### Target band gap of K2CuAs (Cmcm): scan over pressure

The aim was to find the pressure at which the band gap of K2CuAs (Cmcm) reached 2.575 eV, within 0.002 eV. This was answered with PBEsol0 calculations in VASP 6.6.1. The crystal structures had been relaxed with PBE beforehand. Only the settings 0, 1.5, 3 and 4.5 GPa were available for the runs.

At 0 GPa, the first run gave 2.328 eV. With the first run already at the end of the available settings and its result too low, only one side was left to search. The run at 1.5 GPa followed and gave 2.564 eV.

The step had helped but fell short, and a run further on at 3 GPa gave 2.570 eV. The last two runs, joined by a straight line, met the target near 4.3 GPa. The next run used 4.5 GPa, as near as was available, and gave 2.574 eV. The result fell within the tolerance, and no further runs were needed.